For Ga2O3 (R-3c), we search for the pressure that brings the elastic constant C44 to 85.8 GPa. A result within 0.9 GPa counts as a match. The method is PBEsol, and the program is VASP. The runs are limited to 0, 3, 6 and 12 GPa.

We begin with a run at 6 GPa. It gives 89.7 GPa.
This is too high. One run does not show which way to go. So we make a second run at 0 GPa. It gives 80.2 GPa.
The last two runs give a linear estimate of about 3.5 GPa. The nearest available setting is 3 GPa. It gives 85.2 GPa.
This is within the tolerance of the target, so the search ends.

Table of all runs, in the order they were carried out:

```
pressure (GPa)  C44 (GPa)
6                    89.7
0                    80.2
3                    85.2
```